# A target longitudinal speed of sound among crystals that contain tantalum

The aim is to find, among 9 crystals that contain tantalum, one with a longitudinal speed of sound of 4.71 km/s (tolerance 0.08 km/s). Each candidate is calculated in turn with PET-OMAD-S in UPET. From earlier calculations, the candidates have the following mean nearest-neighbour distances:

\begin{tabular}{lr}
\hline
candidate & mean nearest-neighbour distance (Å) \\
\hline
Ti2TaNbSi4 (Pmmm) & 2.5595 \\
TaGaC2 (P6\_3mc) & 2.0214 \\
Ta3NbC4 (C2/m) & 2.2107 \\
TaNbTe5 (Pm) & 2.6761 \\
TaMoC2 (Imm2) & 2.1906 \\
Ta6VC7 (Immm) & 2.1833 \\
TaGa3 (I4/mmm) & 2.6706 \\
TaPtSi2 (P4/mmm) & 2.6613 \\
Ta2NbC3 (I4/mmm) & 2.2032 \\
\hline
\end{tabular}

Following earlier results for crystals that contain tantalum, in which a larger mean nearest-neighbour distance mostly came with a lower longitudinal speed of sound, the choice is made accordingly.

1. First up is TaGa3: 4.45 km/s.
2. Below the target, hence Ti2TaNbSi4 next, whose mean nearest-neighbour distance of 2.5595 Å is smaller. Result: 5.82 km/s.
3. By a straight line through the last two results, the target lies at a mean nearest-neighbour distance of about 2.6495 Å. The closest remaining crystal, TaPtSi2 (2.6613 Å), gives 4.72 km/s.

That matches 4.71 km/s within tolerance, and this crystal is the one looked for, found after three runs.